Which of the crystals that contain cadmium has the wanted volume per atom

Among 15 crystals that contain cadmium, which one has a volume per atom of 12.03 Å³, within 0.60 Å³? Calculations with LDA in Quantum ESPRESSO check one candidate at a time.

Each candidate's mean atomic mass is known in advance. It is given below.

| candidate | structure | mean atomic mass (u) |
|---|---|---|
| ZnCdO2 | R3m | 52.4 |
| CdP2O6 | P-31m | 30.0 |
| BaCd2As2 | P-3m1 | 102.4 |
| CdS | wurtzite | 72.2 |
| CdAg | CsCl type | 110.1 |
| Cd2HgF6 | Immm | 59.9 |
| Al2CdS4 | I-4 | 42.1 |
| CdSiN2 | R3m | 42.1 |
| Li2CdPd | Heusler | 58.2 |
| V2MnCdO7 | C2 | 34.7 |
| CdP2 | I4_122 | 58.1 |
| Ba3Zn2Cd | P-3m1 | 109.2 |
| CdS | zinc blende | 72.2 |
| Mg3CdSe4 | P-43m | 62.7 |
| CdNi4HgO8 | F-43m | 48.3 |

Earlier results for crystals that contain cadmium show that a higher mean atomic mass mostly goes with a larger volume per atom. We use this to choose.

Cd2HgF6 is calculated first. Its volume per atom is 12.84 Å³.

The result is above the target. We pick a crystal with a lower mean atomic mass. This is CdP2, at 58.1 u. It gives 21.02 Å³.

The result for CdP2 moved away from the target. This goes against the rule of thumb. So the mean atomic mass is not all that counts. The search goes on. Since the value is too high, we move to a lower mean atomic mass. The candidate is CdP2O6 (30.0 u), which gives 9.48 Å³.

A linear estimate from the last two results gives a mean atomic mass of about 36.2 u. The closest remaining candidate is V2MnCdO7 (34.7 u). Its result is 12.31 Å³.

This is the crystal we were looking for.